This search looks for the biaxial strain in the (001) plane at which CuAu (P4/mmm) reaches a minimum optical phonon frequency of 143.4 cm⁻¹, within 0.5 cm⁻¹. I ran the calculations with LDA in the unnamed plane-wave code. Calculations can be carried out at -1, -0.5, 0, +0.5 and +1 % and at no other setting.

The first run, at -0.5 %, gave 145.3 cm⁻¹. The value is above the target. To find the direction, I tried +0.5 %, which gave 149.8 cm⁻¹. From a straight line through the last two runs I expected the target near -0.92 %. The run at -1 %, the nearest setting, gave 143.2 cm⁻¹. At -1 % I obtained 143.2 cm⁻¹, which meets the target. In total I needed three runs.